### On the strain along [110] under uniaxial stress needed for a given mean nearest-neighbour distance in AlNi (CsCl type)

For AlNi (CsCl type), the aim is a mean nearest-neighbour distance of 2.454 Å, within 0.001 Å, and the strain along [110] under uniaxial stress needed for it is sought through calculations with PBEsol in VASP. Runs could be performed at -2.4, -1.6, -0.8 and 0 % and at no other settings.

The search begins at 0 %, which gives 2.478 Å. Here the value was too high, and stretching a crystal usually moves its atoms apart. The next setting chosen on that basis was −0.8 %, giving 2.469 Å. Drawing a straight line through the last two results puts the target near −2.13 %, so the next run is at −2.4 %, the closest setting available. It gives 2.454 Å. The result falls within the tolerance, which concluded the search.